Finding the pressure that gives MgZnIN (R3m) the lattice parameter c I want

The aim is to locate the pressure for which the lattice parameter c of MgZnIN (R3m) comes to 18.434 Å within 0.070 Å, using MACE-MPA-0 in MACE 0.3.16. We can run the calculation at 0, 4, 8, 12 and 16 GPa and at no other setting.

Starting at 0 GPa, the calculation yields 19.324 Å. At this point the result is too high. We know that pressure usually shortens the lattice parameters, so the search moves to 4 GPa, and that run gives 18.859 Å. Following a linear estimate based on the last two runs, the target lies near 7.7 GPa. The nearest available choice, 8 GPa, gives 18.474 Å. That meets the target within the tolerance, so we can stop here.